### Which of the films that contain phosphorus has the work function we are after?

The task is to find, among 14 films that contain phosphorus, a crystal whose work function is 4.592 eV within 0.060 eV. We use PBE in VASP 6.6.1 and calculate one candidate after the other.

The table below lists the mean nearest-neighbour distance for each candidate, taken from earlier calculations.

| candidate | crystal structure | film | mean nearest-neighbour distance (Å) |
|---|---|---|---|
| CrP(001) | Pnma | 5.9 Å | 2.29 |
| Lu2BiP(001) | – | 12 Å, P at the surface | 2.83 |
| VP(10-10) | NiAs type | 5.4 Å | 2.35 |
| MnRuP2(010) | Pmc2_1 | 18.3 Å | 2.26 |
| Nb2AsP(010) | Imm2 | 8.6 Å | 2.53 |
| KMnP(100) | P4/nmm | 3.8 Å | 2.55 |
| CaAg2P2(100) | I4/mmm | 6.3 Å | 2.56 |
| AlB2SbP2(11-20) | P3m1 | 5.4 Å | 2.03 |
| In5As3P2(001) | – | 14 Å, P at the surface | 2.77 |
| Co2Ir4P3(111) | – | 10 Å, Co at the surface | 2.37 |
| Ir2P(111) | antifluorite | 6.5 Å | 2.38 |
| HfMoP(10-10) | P-62m | 12.0 Å | 2.56 |
| PdP2(100) | C2/c | 8.8 Å | 2.25 |
| NbPS(001) | Immm | 6.0 Å | 2.45 |

Earlier results tell us something useful here: among films that contain phosphorus, the work function is mostly smaller when the mean nearest-neighbour distance is larger. The choice of candidates follows this trend. The first candidate is CrP(001), and its work function comes out as 4.989 eV. The result is above the target. We therefore pick a crystal with a larger mean nearest-neighbour distance, NbPS(001) (2.45 Å), and get 5.065 eV. This goes against the rule of thumb: NbPS(001) takes us further from the target. Clearly the mean nearest-neighbour distance is not the only factor, and the search goes on. Since we are above the target, we move to a larger mean nearest-neighbour distance and try HfMoP(10-10), with a mean nearest-neighbour distance of 2.56 Å. This gives 3.901 eV. Fitting a straight line through the last two results, the target lies near a mean nearest-neighbour distance of 2.49 Å. So we try Nb2AsP(010), with a mean nearest-neighbour distance of 2.53 Å, and obtain 4.552 eV. We are within the tolerance now, so the search stops here with this crystal after four runs.